Calculations with PBEsol in the unnamed code were used to find the uniaxial strain along x at which BN (P6_3/mmc) attains a minimum direct gap of 4.40 eV, within 0.01 eV. Calculations can be performed only at the following settings: 0, +0.6, +1.2, +1.8, +2.4 and +3 %.

The calculation at 0 %, the first of the series, gave 4.49 eV. Since the first run, at the outermost setting, gave too high a value, only one direction was left open. Accordingly, +1.2 % was examined next, and 4.40 eV was obtained. This result is within the tolerance, so the search was concluded.